In this section I look for the strain along [110] under uniaxial stress that brings the transverse strain of SnPbTeSe (P4/mmm) to -0.08 %, within 0.01 %, with calculations done in VASP at the LDA level. Only the settings -2, -1, +1 and +2 % were available for the runs.

The search begins at -2 %, where the result is 0.08 %.

It is known that a crystal that is stretched in one direction usually shrinks across it. As the current value was too high, this pointed towards +1 %, and that run returned -0.04 %.

The last two runs give a straight line that meets the target at roughly +2.0 %, and the run at the closest available setting, +2 %, gives -0.08 %.

That is within the tolerance, so this run concluded the search.